Sought: the biaxial strain in the (001) plane that brings the in-plane stress of BaZr2PbO6 (Amm2) to 3.885 GPa, within 0.700 GPa. Each run uses PBEsol in Quantum ESPRESSO 7.5. The available settings are -2.4, -1.2, +1.2 and +2.4 %. No other setting can be run.

Starting at −2.4 %, the result is −6.435 GPa. It is known that more stretching needs more tensile stress. Because the current value is too low, the next run used +1.2 % and obtained 3.473 GPa. That result is within the tolerance, and the search stops after two runs.